Which of 12 crystals that contain bismuth reaches a longitudinal speed of sound of 4.208 km/s, within 0.100 km/s? To answer this, I computed the longitudinal speed of sound of one candidate at a time with PBE in the unnamed plane-wave code.

The following table gives the previously calculated volume per atom for each candidate.

```json
[
  {"candidate": "LiSn2BiO6 (P4/mmm)", "volume per atom (Å³)": 13.45},
  {"candidate": "V3Bi3N8 (Pm)", "volume per atom (Å³)": 16.78},
  {"candidate": "Y2BiSb (P4/mmm)", "volume per atom (Å³)": 30.77},
  {"candidate": "Pd2BiAs (P-6m2)", "volume per atom (Å³)": 20.63},
  {"candidate": "KBiTe2 (R-3m)", "volume per atom (Å³)": 38.04},
  {"candidate": "Ba2Cd2BiAsF2 (P4mm)", "volume per atom (Å³)": 25.81},
  {"candidate": "BaMnBiSb (I4/mmm)", "volume per atom (Å³)": 31.68},
  {"candidate": "LaScAlBiO6 (R3)", "volume per atom (Å³)": 13.58},
  {"candidate": "Bi5Sb3 (R3m)", "volume per atom (Å³)": 35.20},
  {"candidate": "Na3BiO4 (I-42m)", "volume per atom (Å³)": 17.64},
  {"candidate": "La4BiSb3 (Pm-3m)", "volume per atom (Å³)": 35.52},
  {"candidate": "LaGaBi2O6 (R3)", "volume per atom (Å³)": 15.31}
]
```

The choice of candidates was guided by earlier results for crystals that contain bismuth, in which a larger volume per atom was mostly accompanied by a lower longitudinal speed of sound.

The first candidate was BaMnBiSb, for which I obtained a longitudinal speed of sound of 3.130 km/s. That is too low. Moving to a smaller volume per atom, I calculated Ba2Cd2BiAsF2, whose volume per atom is 25.81 Å³, and found 3.147 km/s. With the result too low, I selected LaGaBi2O6, which has a smaller volume per atom of 15.31 Å³. It yielded 4.180 km/s. The crystal thus meets the criterion, and the search was complete after three runs.